## Which pressure gives SnO2 (rutile) the wanted volume per atom

The goal is the pressure at which SnO2 (rutile) has a volume per atom of 11.572 Å³, to within 0.030 Å³. Runs use rigid-ion Morse in LAMMPS. Settings available for runs: 0, 4, 8 and 12 GPa. Intermediate values are not covered.

A first run at 0 GPa yields 11.967 Å³. So far the result is too high. It is known that pressure lowers the volume per atom, so 8 GPa is the next setting to try. It gives 11.560 Å³. The result lies within the tolerance, and the search ends after two runs. The runs suggest, by interpolation, that exactly 11.572 Å³ lies at about 7.76 GPa.